### Screening crystals of space group P2_1 for a target band gap

The task is to find, among 8 crystals of space group P2_1, a crystal whose band gap is 2.439 eV within 0.100 eV. Each candidate is computed in turn with LDA in CP2K 2026.2. Earlier calculations give the following values of formation energy for the candidates.

<table>
<tr><th>candidate</th><th>formation energy (eV/atom)</th></tr>
<tr><td>Zn2SiGeN4</td><td>-0.860</td></tr>
<tr><td>Si3GeC2</td><td>0.154</td></tr>
<tr><td>SiGe5</td><td>0.147</td></tr>
<tr><td>Mg2SiGeN4</td><td>-1.199</td></tr>
<tr><td>ZnTeH4N2</td><td>-0.458</td></tr>
<tr><td>ScGaInN3</td><td>-0.992</td></tr>
<tr><td>AlGaInN3</td><td>-0.923</td></tr>
<tr><td>Ge5Sn</td><td>0.143</td></tr>
</table>

Earlier results for crystals of space group P2_1 show that those with a higher formation energy mostly have a smaller band gap. This guides the choice of the next candidate. The first candidate is Ge5Sn, whose band gap comes out as 0.299 eV. To bring the value up, the next candidate has a lower formation energy: Zn2SiGeN4 (-0.860 eV/atom). It returns 3.103 eV. To bring the value down, ZnTeH4N2 is calculated (formation energy -0.458 eV/atom, higher): 2.502 eV. Here we have found the crystal in question, and no further run is needed.